## Which of the films with (001) faces that contain tungsten has the wanted surface energy

The task is to find a crystal with a surface energy of 4.022 J/m², within 0.100 J/m², among 11 films with (001) faces that contain tungsten. Each candidate is calculated separately with PBEsol in Quantum ESPRESSO. The following table gives the mean nearest-neighbour distance of the candidates. The values come from earlier calculations.

| candidate | crystal structure | film | mean nearest-neighbour distance (Å) |
|---|---|---|---|
| NiWO4(001) | P2/c | 7.4 Å | 1.841 |
| AgW2(001) | Fmmm | 13.9 Å | 2.694 |
| TiW2(001) | Fmmm | 13.3 Å | 2.666 |
| Ta2WSi6(001) | C222 | 6.5 Å | 2.561 |
| WMo2Si6(001) | C222 | 19.7 Å | 2.517 |
| WO2(001) | P4_2/mnm | 4.0 Å | 1.947 |
| W2C(001) | Pbcn | 5.2 Å | 2.052 |
| WSi2(001) | I4/mmm | 15.6 Å | 2.566 |
| WMo2Si2Ge4(001) | C2/m | 12.5 Å | 2.592 |
| SrWO4(001) | I4_1/a | 11.8 Å | 1.916 |
| BaWO4(001) | I4_1/a | 6.3 Å | 1.931 |

Earlier work on films with (001) faces that contain tungsten shows a common tendency. Those with the larger mean nearest-neighbour distance mostly also have the higher surface energy. The next candidate is chosen with this in mind.

1. The first candidate is Ta2WSi6(001). Its surface energy comes out as 2.506 J/m².
2. The value lies below the target. A larger mean nearest-neighbour distance is called for, and AgW2(001), at 2.694 Å, gives 4.055 J/m².

This lies within the tolerance. This crystal is the one that was sought.